Finding a suitable density of states near the Fermi level among crystals that contain tantalum

We ask which of 12 crystals that contain tantalum has a density of states near the Fermi level of 0.332 states/eV per atom, within 0.020 states/eV per atom. The density of states near the Fermi level is calculated with r2SCAN+D3(BJ) in the unnamed plane-wave code, one candidate at a time. For each candidate, the table below lists the mean nearest-neighbour distance obtained in earlier calculations.

| candidate | mean nearest-neighbour distance (Å) |
|---|---|
| TaTeS (R3m) | 2.5762 |
| TaWAs2Cl2 (P-6m2) | 2.6151 |
| TaNbC2 (P4/mmm) | 2.2224 |
| Hf2TiTaN2 (Amm2) | 2.1237 |
| TaNb (Cmmm) | 2.8424 |
| TaO2 (CdI2 type) | 2.0662 |
| TaPtSe4 (P2/m) | 2.5455 |
| TaMoSe4 (P-6m2) | 2.5586 |
| TaSe2 (R3m) | 2.5910 |
| HfTaSe4 (P-6m2) | 2.6366 |
| TaWMoS6 (Cm) | 2.4083 |
| Ta2CuRu (Cmmm) | 2.7346 |

The choice of candidates is guided by earlier results for crystals that contain tantalum, in which a larger mean nearest-neighbour distance usually came with a higher density of states near the Fermi level. The search starts with TaMoSe4, whose density of states near the Fermi level is found to be 0.393 states/eV per atom. Since the value is too high, we move to a crystal with a smaller mean nearest-neighbour distance, namely TaPtSe4 at 2.5455 Å. Its result is 0.509 states/eV per atom. The value for TaPtSe4 went away from the target rather than toward it. Clearly the mean nearest-neighbour distance is not the whole story, and the search continues. Being above the target, this result leads us to TaNbC2, which has a smaller mean nearest-neighbour distance of 2.2224 Å. The calculation returns 0.322 states/eV per atom. This crystal is therefore the one being looked for, and the search stops.